For Cu3N (ReO3 type), the question was at which strain along [001] under uniaxial stress its volume per atom would equal 13.258 Å³, to within 0.008 Å³. Runs with PBEsol in Quantum ESPRESSO 7.5 were made to answer it. Runs were possible at -1, -0.5, 0, +0.5 and +1 % and at no intermediate or further settings.

The first run, at 0 %, gave 13.341 Å³. The result up to this point had been too high. As stretching a crystal usually gives it more volume, -1 % lay on the side that should correct this, and it gave 13.257 Å³.

This was within the tolerance, and the search ended there. An interpolation between the runs placed exactly 13.258 Å³ at about -0.988 %.